# Selecting by band gap among crystals that contain nitrogen

The task is to identify, from 13 crystals that contain nitrogen, a crystal whose band gap equals 3.6 eV within 0.1 eV. I proceed candidate by candidate, calculating the band gap with GLLB-SC in GPAW. The geometries come from an earlier relaxation with PBE. The candidates and their known mean atomic masses are as follows.

| candidate | structure | mean atomic mass (u) |
|---|---|---|
| ScAl2GaN4 | Cm | 28.1 |
| Zr3N4 | Fd-3m | 47.1 |
| Sc2AlIn3N6 | P1 | 45.4 |
| Mg14SiGeN12 | I222 | 21.8 |
| HfSi5N8 | I-4 | 30.8 |
| Ca3Ga2N4 | C2/c | 35.1 |
| Li3N | P6/mmm | 8.7 |
| Mg2GeSnN4 | Pc | 37.0 |
| Zr3Si3N8 | Pm | 33.6 |
| ZrSi2N4 | Pm | 29.1 |
| GeSn2N4 | Pm | 52.3 |
| Al2GaN3 | Cmc2_1 | 27.6 |
| AlGaIn2N4 | Aem2 | 47.8 |

Among crystals that contain nitrogen, a higher mean atomic mass has mostly gone together with a smaller band gap in earlier results, and I let this guide my choice.

A first calculation, for Sc2AlIn3N6, gives 3.0 eV. Since the value falls short of the target, the next candidate should have a lower mean atomic mass. I chose Mg2GeSnN4 (37.0 u) and obtained 3.3 eV. As the value is too low, I went on to Zr3Si3N8, whose mean atomic mass of 33.6 u is lower. The calculation gives 3.8 eV. A straight line through the last two results puts the target at a mean atomic mass of about 35.0 u. Of the remaining candidates, Ca3Ga2N4 comes nearest, at 35.1 u, and it gives 3.6 eV. This crystal is the one sought, and four runs were enough to find it.